The question here is which of 10 films with (100) faces that contain oxygen has an ionisation energy of 8.3 eV to within 0.1 eV. We calculate the ionisation energy candidate by candidate with r2SCAN, using the unnamed code.

Earlier calculations give the mean nearest-neighbour distance for every candidate, as summarised in the following table.

```
candidate	crystal structure	film	mean nearest-neighbour distance (Å)
ZrO2(100)	Pca2_1	7.9 Å	2.023
Al2O3(100)	C2/m	17.4 Å	1.783
Na3BiO4(100)	I-42m	10.5 Å	2.084
SmClO(100)	P4/nmm	3.9 Å	2.418
SnSiO4(100)	I-4	13.1 Å	1.680
GaInO3(100)	C2/m	19.1 Å	1.901
TeO2(100)	P4_12_12	9.7 Å	1.864
Ba2Cu2O3(100)	C2/m	6.5 Å	1.972
CeO2(100)	I4_1/amd	8.5 Å	2.149
AlGaO3(100)	C2/m	6.0 Å	1.805
```

We are guided by earlier results for films with (100) faces that contain oxygen, in which a larger mean nearest-neighbour distance mostly came with a lower ionisation energy.

The search starts with Al2O3(100), which gives 7.1 eV. The value lies below the target, so we move to SnSiO4(100), whose smaller mean nearest-neighbour distance of 1.680 Å should help. It gives 8.3 eV. That result lies within the tolerance, which makes this crystal the one sought. The search took two runs in total.